For 9 crystals of space group C222_1, SCAN calculations in VASP 6.6.1 determine the band gap one crystal at a time until one matches 6.2 eV within 0.2 eV. All structures use geometries that r2SCAN relaxed beforehand. The following table gives the known mean atomic mass for all candidates.

| candidate | mean atomic mass (u) |
|---|---|
| AlPO4 | 20 |
| AlGa2AsN2 | 45 |
| SiGeO4 | 27 |
| SnPbF4 | 67 |
| AlGa2AsP2 | 51 |
| AlGa2Sb2As | 81 |
| K4ZnBi2 | 91 |
| In3As2P | 88 |
| SiO2 | 20 |

For crystals of space group C222_1, earlier results link a higher mean atomic mass to a smaller band gap in most cases, and the choice of the next candidate follows this trend.

1. First, we calculate SnPbF4 and obtain 3.5 eV.
2. That is too low, so the next candidate has a lower mean atomic mass: SiGeO4, at 27 u. It gives 5.1 eV.
3. Since the value is too low, we move to a lower mean atomic mass and calculate AlPO4 (20 u), which yields 6.2 eV.

The result falls within the tolerance of the target, so this crystal is the one sought, found after three runs.